The lattice parameter a of AsI3 (R-3) as a function of pressure

For AsI3 (R-3) I wanted the pressure at which the lattice parameter a reaches 7.0601 Å, within 0.0070 Å. I searched for it with rev-vdW-DF2 calculations in VASP. Runs can be done at 0, 0.5, 1 and 1.5 GPa and at no other setting.

My first run was at 1 GPa. It gave 7.0151 Å.

The current value is too low. Pressure usually shortens the lattice parameters, so I chose 0.5 GPa as the next setting. It gave 7.0637 Å.

Since this lies within the tolerance, no further runs were needed. The search took two runs in total.